**Finding the share of Pd replaced by Pt that gives Pd (fcc) a chosen bulk modulus**

We ask at which share of Pd replaced by Pt the bulk modulus of Pd (fcc) reaches 214.9 GPa, within 4.0 GPa, and answer with PET-OMat-S calculations in UPET 0.3.1. Here the calculation accepts only a few settings, namely 0, 25, 50, 75 and 100 %.

Our first setting is 100 %. It gives 250.5 GPa.

Our first choice is the setting at one end of the range, and the result is too high. Only one side is left to search. We continue with 50 %, which gives 204.1 GPa.

The runs at 50 % and 100 % lie on either side of the target. We therefore calculate at 75 % and find 224.7 GPa.

Settings 50 % and 75 % are neighbours, and their results bracket 214.9 GPa. Neither result is close enough. We report 75 % as the closest, at 224.7 GPa, and a linear interpolation puts the target near 63 %.